Using M06-SX in VASP, we calculate the band gap of one candidate at a time, looking among 9 crystals that contain zinc for one that gives 2.7 eV within 0.1 eV. The structures used here were relaxed beforehand with HSE06, another method.

For every candidate, the mean atomic mass is already known. The table lists it.

```
candidate    structure  mean atomic mass (u)
ZnO           wurtzite                    41
ZnSiP2           I-42d                    39
ZnSnP2           I-42d                    62
Zn4Si3SnP8          C2                    45
Zn4SiSn3P8          C2                    56
ZnS                R3m                    49
ZnSnAsP     I2_12_12_1                    72
Zn2SiSnP4          I-4                    50
Zn2GaPN4           I-4                    36
```

A useful pattern from earlier results: among crystals that contain zinc, a higher mean atomic mass mostly comes with a smaller band gap. We will use this as a guide.

First up is Zn2SiSnP4, for which we obtain 2.2 eV. We are below the target, so we go to Zn4Si3SnP8, whose mean atomic mass of 45 u is lower. This gives 2.0 eV. With Zn4Si3SnP8, the search moved away from the target despite the rule of thumb. The mean atomic mass does not decide everything, and we continue. We are below the target, so we go to Zn2GaPN4, whose mean atomic mass of 36 u is lower. This gives 4.3 eV. If the mean atomic mass and the result were linked by a straight line, the target would sit at about 42 u. We choose ZnO, whose mean atomic mass of 41 u is closest, and get 2.7 eV. This is within the tolerance of the target, so this crystal is the one we were looking for.